The aim here is to find the share of Si replaced by Ge at which the density of SiC (wurtzite) reaches 5.051 g/cm³ within 0.200 g/cm³, using PBEsol calculations in VASP. Runs are available at 0, 16.7, 50, 83.3 and 100 % and at no other settings, which means the setting in question can only be one of these.

The search begins at 100 %, where the result is 5.922 g/cm³. The first run sat at one end of the available settings, and its value came out too high. That left settings on one side only, so the search moved to 83.3 %, which gave 5.525 g/cm³.

From a straight line through the last two runs, the target should be reached at about 63 %. The next run is therefore made at 50 %, the nearest setting available, and gives 4.669 g/cm³. No available setting met the tolerance. The target 5.051 g/cm³ lies between the results for 50 % and 83.3 %, which are neighbours among the settings, but neither came close enough. The nearer of the two is 50 %, at 4.669 g/cm³, and a straight line between the two results reaches the target at about 65 %.